At which pressure does the volume per atom of Mg2ZnO3 (Pmmm) come to 9.731 Å³, within a tolerance of 0.020 Å³? This is established through calculations with MACE-MPA-0 using MACE 0.3.16. Calculations can be performed only at the following settings: 0, 1.5, 3, 4.5 and 6 GPa.

At 6 GPa, the first run produces a value of 9.493 Å³. It is known that pressure lowers the volume per atom. As the value at this stage is too low, the search proceeds to 4.5 GPa, which gives 9.573 Å³. Drawing a straight line through the two most recent runs gives an estimate of about 1.5 GPa. Of the available settings, 1.5 GPa lies nearest, and the run there gives 9.743 Å³. This agrees with the target within the tolerance, so no further calculation is required.